Finding the pressure that gives Al2SbP (P3m1) the wanted lattice parameter a

At which pressure does Al2SbP (P3m1) have a lattice parameter a of 4.0810 Å? We accept a deviation of 0.0020 Å. The calculations use r2SCAN+D4 in VASP. Only the settings 0, 0.5, 1 and 2 GPa can be used for the runs.

The first run is at 0 GPa. It gives 4.0865 Å. With 0.5 GPa we get 4.0765 Å. We chose this setting because the last value was too high and pressure usually shortens the lattice parameters. We stop here. The target of 4.0810 Å lies between the values from 0 GPa and 0.5 GPa, and no setting lies between them. Both values are outside the tolerance. 0.5 GPa comes closest with 4.0765 Å. Interpolation gives an estimate of about 0.27 GPa.